**Finding the biaxial strain in the (0001) plane that gives Mg2AsI (R3m) a set mean nearest-neighbour distance**

The task was to find the biaxial strain in the (0001) plane that brought the mean nearest-neighbour distance of Mg2AsI (R3m) to 2.608 Å, within 0.003 Å. Calculations were done with LDA in SIESTA. Only the settings -3, -1.5, 0, +1.5 and +3 % were accessible to the calculations.

A first run at +3 % gave 2.631 Å.

0 % came next and gave 2.602 Å. It was chosen because the value had been too high and stretching a crystal usually moves its atoms apart.

The target lay between the results at 0 % and +3 %, so the next run was at +1.5 %, between them. It gave 2.616 Å.

The target of 2.608 Å fell between the results of two adjacent settings, 0 % and +1.5 %. Neither was within the tolerance, so the search found no setting. The closest result, 2.602 Å, came from 0 %. A linear estimate placed the target near +0.6 %.

The runs are listed below in the order in which they were done.

\begin{tabular}{lr}
\hline
strain (\%) & mean nearest-neighbour distance (Å) \\
\hline
3 & 2.631 \\
0 & 2.602 \\
1.5 & 2.616 \\
\hline
\end{tabular}